The question considered here is which biaxial strain in the (001) plane gives LiAgSe (P4/nmm) an in-plane stress of −2.28 GPa, to within 0.20 GPa. It is answered with PBEsol calculations carried out in Quantum ESPRESSO 7.5. The set of settings at which calculations were possible is limited to -2, -1, +1 and +2 %.

The search begins at +1 %, where the value obtained is 0.83 GPa.
The value obtained so far is too high. Since more stretching needs more tensile stress, the next run uses −2 %, which gives −2.24 GPa.
With this result inside the tolerance, the search is complete after two runs.